Our goal is a crystal with a minimum direct gap of 2.313 eV, allowing 0.100 eV either way. There are 12 crystals of space group C2/m to choose from, and each calculation, done with PBEsol in the unnamed plane-wave code, covers one of them.

Here is the formation energy of each candidate, taken from earlier calculations.

```json
[
  {"candidate": "Pb3Se2S", "formation energy (eV/atom)": -0.543},
  {"candidate": "Y6AlGaN8", "formation energy (eV/atom)": -1.462},
  {"candidate": "Lu2Si2O7", "formation energy (eV/atom)": -3.273},
  {"candidate": "CaMg2Hg3O6", "formation energy (eV/atom)": -1.648},
  {"candidate": "AlGa2Cu3O6", "formation energy (eV/atom)": -1.618},
  {"candidate": "GaIn2Cu3O6", "formation energy (eV/atom)": -1.216},
  {"candidate": "Li3Ag5O4", "formation energy (eV/atom)": -0.699},
  {"candidate": "TaZn2N3", "formation energy (eV/atom)": -0.403},
  {"candidate": "Ga3InN4", "formation energy (eV/atom)": -0.028},
  {"candidate": "YSc2In2N5", "formation energy (eV/atom)": -1.090},
  {"candidate": "Y2ScCu3O6", "formation energy (eV/atom)": -2.402},
  {"candidate": "NbGaO4", "formation energy (eV/atom)": -2.400}
]
```

Earlier results for crystals of space group C2/m show that those with a higher formation energy mostly have a smaller minimum direct gap. We use this to guide the choice.

We start with YSc2In2N5, which gives 1.451 eV. Since the result is too low, CaMg2Hg3O6 comes next. Its formation energy of −1.648 eV/atom is lower. The calculation gives 2.324 eV. This crystal fits the target, and the search is done.